Here the search runs over crystals, not settings: 15 films that contain zinc, each calculated in turn with PBE+D3 in CP2K, until one has an ionisation energy of 5.22 eV within 0.08 eV. Before these calculations, the structures had been relaxed with a different method, PBE.

The table below lists the band gap of every candidate, taken from earlier calculations.

```
candidate          crystal structure                     film  band gap (eV)
Zn3Te2O(10-10)                     –   11 Å, O at the surface          0.583
ZnIn2Se4(101)                  I-42m                    5.2 Å          1.375
ZnS(10-10)                  wurtzite                   13.3 Å          2.173
MgZnO2(100)                   Pmn2_1                    8.3 Å          2.064
Zn6Cd2TeS7(11-20)                  –   8 Å, Te at the surface          2.262
ZnCdTeSe(11-20)                  R3m                    4.4 Å          2.154
ZnTe(10-10)                        –  11 Å, Te at the surface          1.570
Zn6Cd2SeS7(11-20)                  –   8 Å, Se at the surface          2.247
ZnGeO3(11-20)                    R3c                    7.6 Å          1.456
Zn6Cd2S7O(11-20)                   –    8 Å, O at the surface          1.942
K4ZnP2(11-20)                   R-3m                   11.3 Å          0.529
Zn3Te2S(10-10)                     –   11 Å, S at the surface          1.233
CaZn2As2(11-20)                P-3m1                    4.2 Å          1.528
Mg3Zn2O5(100)                   C2/m                    8.7 Å          0.000
ZnSiAsP(11-20)                   R3m                    3.9 Å          0.499
```

Earlier results for films that contain zinc show that those with a larger band gap mostly have a higher ionisation energy. We use this to guide the choice.

First comes ZnCdTeSe(11-20): 5.47 eV. Too high. We pick a crystal with a smaller band gap, MgZnO2(100) (2.064 eV), and get 5.84 eV. This is a step in the wrong direction: MgZnO2(100) breaks the rule of thumb. More than band gap matters here, and we keep looking. To come down, we choose ZnTe(10-10), whose band gap is smaller, at 1.570 eV. Its result is 5.21 eV. This is the crystal we were looking for.